## Finding a match for a given volume per atom in crystals with the antifluorite structure

This memo tracks a search over 10 crystals with the antifluorite structure. Target volume per atom: 13.210 Å³, within 1.000 Å³. Runs use r2SCAN+rVV10 in VASP, one crystal at a time. The search starts from the known mean atomic mass of each crystal, listed here.

```
candidate  mean atomic mass (u)
Rb2Te                     99.51
Ag2Sn                    111.48
Na2Te                     57.86
Hg2Sn                    173.30
K2Te                      68.60
Be2C                      10.01
Cs2Te                    131.14
Li2Te                     47.16
Na2O                      20.66
Al2Cu                     39.17
```

Earlier results for crystals with the antifluorite structure show that a higher mean atomic mass mostly goes with a larger volume per atom. This guides the choice.

1. First candidate: Hg2Sn. Its volume per atom is 27.641 Å³.
2. Too high, so we look for a lower mean atomic mass. Cs2Te has 131.14 u. It gives 58.318 Å³.
3. For Cs2Te the result moved away from the target. The mean atomic mass is a rough guide only. We continue. Since the value is too high, Be2C is tried next, having a lower mean atomic mass of 10.01 u. It yields 6.745 Å³.
4. A linear estimate puts the target at about 25.19 u in mean atomic mass. The nearest candidate left is Na2O, with 20.66 u. Result: 13.639 Å³.

Na2O gives 13.639 Å³. This is within tolerance. Done in four runs.